# Selecting among crystals that contain barium by their maximum zone-centre phonon frequency without LO shift

Our target is a maximum zone-centre phonon frequency without LO shift of 778.9 cm⁻¹, within 20.0 cm⁻¹, among 11 crystals that contain barium. Candidates are calculated one at a time with PET-MAD-S 1.6 in UPET. The mean nearest-neighbour distance of each candidate is known from earlier calculations and is listed below.

| candidate | mean nearest-neighbour distance (Å) |
|---|---|
| Ba2InSbO6 (P4/mmm) | 2.1846 |
| Ba2AuN (R3m) | 2.9224 |
| BaW2O6 (C2/m) | 1.9908 |
| BaCdCl2F2 (R-3m) | 2.6601 |
| Ba3SeS2 (P-6m2) | 3.2228 |
| BaCaCd2Si2 (Pmm2) | 2.8556 |
| BaInPt (P-6m2) | 2.9954 |
| BaSn3 (Cu3Au type) | 3.5174 |
| BaAl4 (I4/mmm) | 2.8673 |
| BaSrF4 (R-3m) | 2.5392 |
| Ba2SrS3 (Immm) | 3.1061 |

Among crystals that contain barium, a larger mean nearest-neighbour distance has mostly gone together with a lower maximum zone-centre phonon frequency without LO shift in earlier results. This trend guides which candidate we try next. We begin with Ba3SeS2, whose maximum zone-centre phonon frequency without LO shift comes out at 241.9 cm⁻¹. The value lies below the target, so we move to BaW2O6, whose smaller mean nearest-neighbour distance of 1.9908 Å should help. It gives 765.0 cm⁻¹. This meets the target of 778.9 cm⁻¹ within the tolerance, so the search ends with this crystal.